At which strain along [0001] under uniaxial stress does Si3Ge3N8 (R3) attain a density of 4.631 g/cm³, within 0.007 g/cm³? The question was addressed by a series of MACE-MPA-0 calculations in MACE. The runs are restricted to the settings -3.6, -2.4, -1.2 and 0 %.

The first setting tested was 0 %, giving 4.580 g/cm³. As the result is too low and stretching a crystal usually lowers its density, the search was moved accordingly. With -1.2 %, 4.612 g/cm³ was obtained. A linear estimate from the last two results places the target near -1.9 %. The closest available setting is -2.4 %, which gave 4.645 g/cm³. Between -2.4 % and -1.2 %, two adjacent settings, the target of 4.631 g/cm³ is crossed, but neither result is close enough to it. The nearest value is 4.645 g/cm³, for -2.4 %. By linear interpolation, the target would be reached at about -1.9 %.